The question: at which thickness of a film with (110) faces does the mean nearest-neighbour distance of AlCu (P4/mmm) reach 2.5368 Å, within 0.0020 Å? Calculations with PBEsol in Quantum ESPRESSO answer it. Only the settings 3.9, 7.9, 11.8 and 15.8 Å are open to us.

The first run, at 15.8 Å, gives 2.5669 Å. The first run used an extreme setting. Its value is too high. Only settings on one side remain. The next run uses 11.8 Å. It gives 2.5556 Å. Right direction, not yet far enough. The run at 7.9 Å yields 2.5495 Å. The last step helped but fell short. Going on to 3.9 Å gives 2.5363 Å. This falls within the tolerance. No further runs are needed.